AlBN2 (P3m1): finding the biaxial strain in the (0001) plane that gives the wanted band gap

Question: at which biaxial strain in the (0001) plane does the band gap of AlBN2 (P3m1) reach 2.8 eV, within 0.1 eV? Calculations with PBEsol in Quantum ESPRESSO are used to find out. We can set up runs at -4.5, -3, -1.5 and 0 % and at no other setting.

The first setting tried is -3 %, which gives 3.2 eV. Since the value is too high and the trend is unknown, a test run follows at -4.5 %: 2.8 eV. Target reached, and the search ends after two runs.